Pressure as a handle on the change in volume per atom of Sr3Hf2O7 (I4/mmm)

What we want is the pressure at which Sr3Hf2O7 (I4/mmm) has a change in volume per atom of -1.86 %, give or take 0.10 %. To find it, we run r2SCAN calculations in VASP 6.6.1. The runs available to us cover 1.5, 3, 4.5 and 6 GPa, and nothing in between.

We start at 4.5 GPa and get -2.80 %. Too low, then. With a single point there's no telling which direction helps, so we try 1.5 GPa and get -0.98 %.

Put a straight line through the last two results and it crosses the target around 3.0 GPa. The closest setting on offer is 3 GPa, which gives -1.91 %. That is within the tolerance, so we stop.